The task is to determine the number of layers that brings the energy above the bulk of MoTeSe (R3m) to 0.677 J/m², allowing a deviation of 0.005 J/m². Each run is a PBE+D3(BJ) calculation in GPAW. Consider only 1, 2, 3 and 4 layers, since runs at any other setting are not possible here.

The run at 2 layers returns 0.646 J/m². Since the value is too low and one run does not fix the direction, a second point is taken at 4 layers. It gives 0.697 J/m².

Between 2 layers and 4 layers the value passes the target, so the next setting is 3 layers. The result is 0.676 J/m². The value is accepted. In total, three runs were made.